From a set of 10 crystals that contain aluminium, a crystal with a formation energy of -0.40 eV/atom (tolerance 0.03 eV/atom) is sought. The calculations are carried out with PBEsol in the unnamed code, for one candidate at a time. The following table lists the volume per atom of the candidates, taken from previous calculations.

| candidate | volume per atom (Å³) |
|---|---|
| Al5SbAs2P2 (Imm2) | 23.0 |
| GaAlN2 (P3m1) | 10.9 |
| Al2CO (R3m) | 11.4 |
| Al3Cu (Cu3Au type) | 14.7 |
| TaAlCoNi (P4mm) | 12.6 |
| AlCuPt2 (I-4m2) | 13.9 |
| ZrHfTiAlN (Pmma) | 15.7 |
| Al2Cu2Te3S (C2) | 24.3 |
| ZnAlSbSe (R3m) | 25.9 |
| Al5Rh (I4/mcm) | 16.3 |

Earlier results for crystals that contain aluminium show that those with a larger volume per atom mostly have a higher formation energy. This trend guides the choice of the next candidate.

The initial calculation, for AlCuPt2, returns -0.55 eV/atom.

This lies below the target. With its larger volume per atom of 15.7 Å³, ZrHfTiAlN is calculated next and gives -1.04 eV/atom.

For ZrHfTiAlN the value moved in the wrong direction. This indicates that the volume per atom does not fully determine the result, and the search goes on. With the value too low, ZnAlSbSe is chosen next for its larger volume per atom of 25.9 Å³. The calculation returns -0.36 eV/atom.

Linear estimation from the two latest results points to a volume per atom near 25.3 Å³. The remaining candidate closest to this is Al2Cu2Te3S (24.3 Å³), for which the result is -0.40 eV/atom.

This is close enough to the target of -0.40 eV/atom, and the search concludes with this crystal after four runs.